Using UPET with PET-OMat-S, the transverse speed of sound is calculated for one of 13 crystals of space group R-3 after another, until one comes within 0.10 km/s of 2.52 km/s.

The mean nearest-neighbour distance of each candidate comes from earlier calculations and is collected in the following table.

```
candidate  mean nearest-neighbour distance (Å)
La3Ni2                                   2.854
La2AlFeO6                                2.032
NiPt3As8                                 2.453
MgOsO3                                   2.005
MgSnO3                                   2.065
HfCoO3                                   2.049
Li2TaSbO6                                1.981
TaW6                                     2.753
Ni3PtAs8                                 2.415
MnCoC2O6                                 1.475
Li2TaAsO6                                1.896
Li2TaPO6                                 1.802
HfZnO3                                   2.047
```

The choice here is guided by earlier results for crystals of space group R-3, where a larger mean nearest-neighbour distance has mostly come with a lower transverse speed of sound.

1. The search starts with Li2TaAsO6, which gives 4.28 km/s.
2. Since the result is above the target, a crystal with a larger mean nearest-neighbour distance comes next. NiPt3As8, at 2.453 Å, gives 2.69 km/s.
3. That is above the target. Next comes TaW6, with a larger mean nearest-neighbour distance of 2.753 Å, and it gives 2.55 km/s.

That matches 2.52 km/s within the tolerance, so this crystal is the one sought, found after three runs.